### Adjusting biaxial strain in the (100) plane to reach a chosen in-plane stress in ReW (Cmmm)

For ReW (Cmmm), I searched for the biaxial strain in the (100) plane that brings the in-plane stress to 5.6 GPa ± 0.8 GPa. All runs used EAM in LAMMPS. I can only run calculations at the following settings: -2, -1, +1 and +2 %.

I started at −1 % and obtained −4.9 GPa. The value so far is too low. Since more stretching needs more tensile stress, I moved to +1 %, which gave 4.1 GPa.

That moved toward the target but fell short. Going further, to +2 %, gave 7.9 GPa. This search stops without a setting that meets the tolerance. The target of 5.6 GPa falls between the results of the adjacent settings +1 % and +2 %, and neither is close enough. The best available is +1 %, which gave 4.1 GPa. A linear estimate between them places the target at about +1.4 %.